# Tuning the band gap of LaAlO3 (cubic perovskite) by strain along [110] under uniaxial stress

The question is at which strain along [110] under uniaxial stress the band gap of LaAlO3 (cubic perovskite) equals 5.849 eV, to within 0.020 eV. It is answered by PBE0@PBE calculations carried out in GPAW. Atomic positions and cell parameters were taken from a preceding r2SCAN relaxation. Runs are available only at the following settings: 0, +1, +2 and +3 %.

The first run is made at +3 % and gives 5.505 eV.

Run 1 was made at an extreme setting, and its result was too low. The search therefore continues on one side only, with +1 %. Result: 5.730 eV.

The last two results, joined by a straight line, put the target near −0.1 %. The run is made at 0 %, the closest available setting, and gives 5.841 eV.

At 0 %, with 5.841 eV, the condition is fulfilled, and the search ends after three runs.

The following table lists the runs above in the order in which they were made.

```
strain (%),band gap (eV)
3,5.505
1,5.730
0,5.841
```